This search finds the share of Na replaced by Ag that gives NaInS2 (R-3m) a lattice parameter c of 18.56 Å, within 0.05 Å. Each run is an LDA calculation in CP2K 2026.2. No setting other than 0, 33.3, 66.7 and 100 % can be run.

A first calculation at 0 % returns 19.65 Å. An extreme setting was tried first and returned a value above the target. The search continues on the one side left, with 33.3 %, which gives 19.29 Å. Right direction, not far enough. The run at 100 % gives 18.59 Å. The result lies close enough to 18.56 Å, within the tolerance, and the search is complete.